# The hunt through crystals of space group Amm2 for a given transverse speed of sound

To find which of 12 crystals of space group Amm2 reaches a transverse speed of sound of 1.685 km/s, to within 0.100 km/s, the candidates go through PET-OMat-S calculations in UPET one at a time. Earlier calculations supply one number per candidate, the mean nearest-neighbour distance:

```
candidate    mean nearest-neighbour distance (Å)
Pd5PtSi2Ge                                 2.476
NiCu2Ag3Sn2                                2.738
Ga4SbAs2P                                  2.464
Ta2V3CN4                                   2.132
ScZr5GaTe2                                 2.856
TaWSi3Ge                                   2.670
Ni5IrWMo                                   2.542
Si7Ge                                      2.372
Al3GaSb2As2                                2.559
Cd4TeSeS2                                  2.634
In4SbAsP2                                  2.642
Fe6CoPd                                    2.480
```

Within crystals of space group Amm2, earlier results link a larger mean nearest-neighbour distance to a lower transverse speed of sound in most cases. That link steers the choice. The first candidate is Ni5IrWMo, with a transverse speed of sound of 2.752 km/s. The value is above the target, so the next choice is NiCu2Ag3Sn2, with a larger mean nearest-neighbour distance of 2.738 Å, and it gives 1.610 km/s. That is close enough to the target to end the search, after two runs, with this crystal.